The aim here is to find the biaxial strain in the (100) plane at which the density of TiO2 (Pbca) reaches 3.905 g/cm³ within 0.009 g/cm³, using PBE calculations in the unnamed code. Runs are available at -1.5, 0, +1.5 and +3 % and at no other settings, which means the setting in question can only be one of these.

A first calculation at 0 % yields 4.027 g/cm³. It is known that stretching a crystal usually lowers its density. With the current value too high, this pointed the search toward +1.5 %, and the run there gave 3.965 g/cm³. From a straight line through the last two runs, the target should be reached at about +3.0 %. The next run is therefore made at +3 %, the nearest setting available, and gives 3.904 g/cm³. The result is within the tolerance of the target, which concludes the search.

The following table gathers these runs, ordered as they were performed.

| strain (%) | density (g/cm³) |
|---|---|
| 0 | 4.027 |
| 1.5 | 3.965 |
| 3 | 3.904 |